To find a density of 5.450 g/cm³, within 0.200 g/cm³, among 9 crystals of space group Pm-3m that contain oxygen, I ran PBEsol calculations in the unnamed code for one candidate after another. The candidates and their known mean atomic masses are as follows.

| candidate | mean atomic mass (u) |
|---|---|
| Ca3GaO | 41.2 |
| Sr3PbO4 | 66.8 |
| BaSr3O4 | 58.0 |
| SnPb3O | 151.3 |
| Li8SO3 | 11.3 |
| Y3InO | 79.5 |
| Zr3VO8 | 37.7 |
| Sc3InO | 53.1 |
| Ca3MgO | 32.1 |

For crystals of space group Pm-3m that contain oxygen, previous results indicate that the mean atomic mass and the density tend to rise together: where the mean atomic mass is higher, the density is mostly higher as well. This informs the order of candidates.

The calculation for Li8SO3, the first candidate, gives 1.930 g/cm³. Too low, so Sr3PbO4 was next, as its mean atomic mass of 66.8 u is higher. The result was 6.555 g/cm³. Draw a straight line through the last two points. It reaches the target at a mean atomic mass of roughly 53.5 u. Sc3InO, at 53.1 u, is the closest match left. It gives 5.204 g/cm³. A linear estimate from the last two points places the target near a mean atomic mass of 55.6 u. The closest remaining candidate is BaSr3O4, at 58.0 u, which yielded 5.387 g/cm³. The result agrees with 5.450 g/cm³, which identifies this crystal as the one sought.